Search among crystals that contain aluminium for a chosen band gap

Which of 13 crystals that contain aluminium has a band gap of 3.83 eV, within 0.20 eV? The band gap is calculated for one candidate at a time with LDA in Quantum ESPRESSO. The crystal structures had been relaxed with PBEsol before these calculations.

The table below gives the known mean atomic mass of every candidate.

| candidate | mean atomic mass (u) |
|---|---|
| ZnAl2O4 (spinel) | 26.2 |
| AlIn4As5 (Cm) | 86.1 |
| Sc5AlN6 (Cm) | 28.0 |
| Al2GaSb2As (Cm) | 73.7 |
| Al4AsP3 (I-42m) | 34.5 |
| AlGaMo6 (Pm-3) | 84.1 |
| AlCoCuRu (P4mm) | 62.6 |
| AlGaIn4P6 (P1) | 61.8 |
| AlBN2 (Pmc2_1) | 16.5 |
| AlGaIn2O6 (P-6m2) | 42.2 |
| Al2CoPt (P2_1) | 77.0 |
| TiNbAl2Rh4 (Pmm2) | 75.8 |
| TaNbAl4Ni2 (Cm) | 62.4 |

Within crystals that contain aluminium, the band gap is mostly smaller where the mean atomic mass is higher. Earlier results show this trend. It guides which candidate comes next.

1. Al2GaSb2As is calculated first. It gives 0.70 eV.
2. The result is below the target. The next candidate should have a lower mean atomic mass. ZnAl2O4, at 26.2 u, gives 4.01 eV.

This crystal is the one sought. The search ends.